**Picking out one of the crystals that contain sulfur by its Young's modulus**

Our goal is a Young's modulus of 23.2 GPa, within 1.0 GPa, among 13 crystals that contain sulfur. We compute the Young's modulus of one candidate after another with PET-OMAD-S+D3(BJ) in UPET 0.3.1. The next table collects the volume per atom for each candidate, as found in earlier calculations.

```
candidate	volume per atom (Å³)
Mg3ZnCd4S8 (Pm)	22.5
Bi4Te3S3 (C2/m)	28.5
Zn6TeSe3S2 (P3m1)	21.5
Zn5Te2Se2S (Imm2)	23.1
BaSeS (Cc)	28.8
WMoTe2S2 (Cm)	19.3
Al4Te2SeS (Cm)	25.3
As2Te2S (R3m)	23.0
Sb2S3 (R-3m)	22.3
Zn5Te2Se2S (R3m)	23.1
BiPS4 (I-4)	21.7
LiGaSeS (P2/c)	16.7
Mg3Zn4CdS8 (Pm)	20.5
```

Earlier results for crystals that contain sulfur show that those with a larger volume per atom mostly have a lower Young's modulus. We use this to guide the choice.

1. For Sb2S3, our first candidate, the Young's modulus is 58.6 GPa.
2. The value is too high. Next comes Bi4Te3S3, whose volume per atom of 28.5 Å³ is larger, and it gives 57.8 GPa.
3. We need a lower value, so we choose BaSeS, with a larger volume per atom of 28.8 Å³. Its result is 23.2 GPa.

That value matches the target, 23.2 GPa, and the search ends after three runs.